Using VASP 6.6.1 with PBEsol, we calculate the change in volume per atom of one candidate at a time until one of the 9 cadmium-doped crystals comes within 0.10 % of 2.40 %.

The table below lists the distance to the site's neighbours of each candidate, taken from earlier calculations.

| candidate | crystal structure | defect | mean distance to neighbours (Å) |
|---|---|---|---|
| InP | zinc blende | Cd-doped, cell of 32 atoms | 2.5337 |
| Hf4Al3 | P6/mmm | Cd-doped, cell of 28 atoms | 2.9390 |
| Ga5As3P2 | R3m | Cd-doped, cell of 30 atoms | 2.5305 |
| LiMgVO4 | Cmcm | Cd-doped, cell of 28 atoms | 2.1974 |
| KInTe2 | I4/mcm | Cd-doped, cell of 32 atoms | 2.8553 |
| AlGaO3 | R-3 | Cd-doped, cell of 40 atoms | 2.1959 |
| LiZn | Fd-3m | Cd-doped, cell of 32 atoms | 2.7253 |
| Mg3H3N | Pm-3m | Cd-doped, cell of 28 atoms | 2.1785 |
| GaAlSb2 | R3m | Cd-doped, cell of 28 atoms | 2.7484 |

Among cadmium-doped crystals, a larger distance to the site's neighbours has mostly gone with a smaller change in volume per atom in earlier results. This tells us where to look first. The first candidate is Cd-doped KInTe2, and its change in volume per atom comes out as -0.64 %. The result is below the target, so the next candidate should have a smaller distance to the site's neighbours. We take Cd-doped AlGaO3, whose distance to the site's neighbours is 2.1959 Å, and get 2.37 %. So this crystal fits the target within the tolerance, and we stop here.